Question: at which biaxial strain in the (001) plane does the density of CdSi2SnO6 (C2/c) reach 4.884 g/cm³, within 0.020 g/cm³? Calculations with PBEsol in VASP are used to answer it. Only the settings -2.4, -1.2, 0, +1.2 and +2.4 % are accessible to the calculations.

Run 1 is made at 0 %. Result: 4.959 g/cm³.

With the result too high, the search turns to the side indicated by physics: stretching a crystal usually lowers its density. Accordingly, +2.4 % is run next and returns 4.791 g/cm³.

Fitting a straight line to the last two results puts the target near +1.1 %. The run is made at +1.2 %, the nearest available setting, and gives 4.874 g/cm³.

This is within the tolerance of the target, and the search stops after three runs.